We search 14 films with (110) faces for a crystal whose ionisation energy is 5.17 eV to within 0.10 eV. Each candidate is calculated separately with r2SCAN, using VASP.

The band gap of each candidate is known from earlier calculations and is listed in the table below.

```
candidate        crystal structure    film  band gap (eV)
HfSnO4(110)                 I4_1md   9.7 Å          2.995
InAgS2(110)                  I-42d   4.2 Å          2.432
Cs2PtBr6(110)                Fm-3m   7.5 Å          1.887
Cs2NaInCl6(110)              Fm-3m  11.1 Å          3.571
ZrHfO4(110)                 I4_1/a   5.4 Å          3.342
Si2N2O(110)                 Cmc2_1  18.9 Å          4.336
NbRuSb(110)           half-Heusler   8.7 Å          0.179
GaP(110)               zinc blende   9.6 Å          1.256
CuCl(110)              zinc blende   9.4 Å          1.462
HfO2(110)                 I4_1/amd   8.4 Å          4.447
HgS(110)               zinc blende   8.3 Å          1.000
CdSe(110)              zinc blende   6.5 Å          1.867
K2NaAlF6(110)                Fm-3m   8.6 Å          6.322
CdGeAs2(110)                 I-42d  16.8 Å          0.797
```

We can use a trend from earlier results for films with (110) faces: those with a larger band gap mostly show a higher ionisation energy.

First, NbRuSb(110) is calculated, with a result of 4.26 eV. This is too low, so we move to a crystal with a larger band gap: CuCl(110), with 1.462 eV. It gives 5.35 eV. From a straight line through the two most recent results, the target corresponds to a band gap of about 1.250 eV. The closest remaining crystal is GaP(110) (1.256 eV), with a result of 5.56 eV. Contrary to the rule of thumb, GaP(110) takes us away from the target. More than the band gap is at play, so the search continues. Because the last result is too high, the next choice is CdGeAs2(110), a crystal with a smaller band gap (0.797 eV). It gives 5.19 eV. With this result inside the tolerance, the search stops here, after four runs.